The task is to find the biaxial strain in the (0001) plane that brings the minimum direct gap of NaInO2 (R-3m) to 1.809 eV, within 0.007 eV. Each run is a PBEsol calculation in FLEUR MaX-R8.1. The geometries come from an earlier relaxation with PBE. Only the settings 0, +0.8, +1.6 and +2.4 % are open to us.

The search starts at 0 %, which gives 1.898 eV.

The first run used an extreme setting. Its value is too high. Only settings on one side remain. The next run uses +1.6 %. It gives 1.811 eV.

This meets the target within the tolerance. The search took two runs.